Using WC in GPAW, we search for the share of S replaced by Se at which the band gap of ZrS2 (CdI2 type) equals 0.740 eV within 0.050 eV. All calculations start from structures relaxed beforehand with HSE06+D3. Keep in mind that runs exist for 0, 16.7, 50, 83.3 and 100 % only.

At 100 %, the first calculation gives 0.277 eV.
Our first run sat at the end of the range of settings, and its value came out too low. Only settings on one side remain, so we try 83.3 % next, which gives 0.382 eV.
The linear estimate from the last two runs is about 26 %. Of the available settings, 16.7 % is nearest. It gives 0.832 eV.
With the target bracketed by 16.7 % and 83.3 %, the next setting is 50 %. It gives 0.580 eV.
Between 16.7 % and 50 % there is no other setting to try, and the target of 0.740 eV falls between their results. Neither result is within the tolerance. We report 16.7 % as the closest, with 0.832 eV, and note that a straight line between the two results crosses 0.740 eV at about 29 %.

To keep track, every run mentioned above is listed here in the order in which it was made.

```
share replaced (%)  band gap (eV)
100                         0.277
83.3                        0.382
16.7                        0.832
50                          0.580
```